# Finding the pressure that gives TiN (rock salt) the wanted change in volume per atom

The question here is at which pressure the change in volume per atom of TiN (rock salt) reaches -1.5 %, within 0.1 %. I answer it with calculations using r2SCAN in the unnamed code. For reference, the settings that can be run are 1.5, 3, 4.5 and 6 GPa. Values in between cannot be computed directly.

The run at 3 GPa comes out at -1.0 %. That is too high. With one run it is not yet clear which way to go, so a second run is made at 6 GPa. It gives -1.9 %. The straight line through the two latest points crosses the target at roughly 4.7 GPa. At 4.5 GPa, the nearest setting, the value is -1.5 %. The result is within the tolerance, so no further runs are needed. The search took three runs in total.